## Pressure required for a chosen lattice parameter c in TiNb4C2N3 (R-3m)

We looked for the pressure that brings the lattice parameter c of TiNb4C2N3 (R-3m) to 38.082 Å (tolerance 0.020 Å), calculating with PBE in Quantum ESPRESSO. Only 0, 2.5, 5 and 7.5 GPa can be used as settings for the runs.

Starting at 0 GPa, we obtain 38.389 Å. Because pressure usually shortens the lattice parameters, a result that is too high calls for a move towards 5 GPa. That run gives 38.180 Å.

Linearly, the target should lie near 7.3 GPa. The closest setting available is 7.5 GPa, and it gives 38.082 Å. Close enough to 38.082 Å, so the search is complete.